To find which of 10 crystals of two elements reaches a volume per atom of 16.6 Å³ (within 0.3 Å³), I ran PBE in Quantum ESPRESSO on one candidate after another. For each candidate I already had the mean atomic mass, shown in this table.

\begin{tabular}{lr}
\hline
candidate & mean atomic mass (u) \\
\hline
Cu3Pt2 (I4/mmm) & 116.16 \\
Pd2Si (P6\_3/mmc) & 80.31 \\
ZnAu2 (cubic Laves) & 153.11 \\
AuPd (P4/nmm) & 151.69 \\
Co3Ag (Cu3Au type) & 71.17 \\
PtGe (Pnma) & 133.86 \\
SnS2 (I-42d) & 60.94 \\
Ni3Se2 (R32) & 66.80 \\
Ge3N4 (P31c) & 39.13 \\
MnP (Pnma) & 42.96 \\
\hline
\end{tabular}

In earlier results for crystals of two elements, the ones with a higher mean atomic mass mostly had a larger volume per atom, which is what I used here.

I began with Co3Ag. Its volume per atom comes out at 12.6 Å³. To bring the value up, Cu3Pt2 is chosen for its higher mean atomic mass (116.16 u). Result: 13.4 Å³. The value is too low, so PtGe is tried next for its higher mean atomic mass of 133.86 u. It gives 16.9 Å³. That matches 16.6 Å³, so this is the crystal I was after, found in three runs.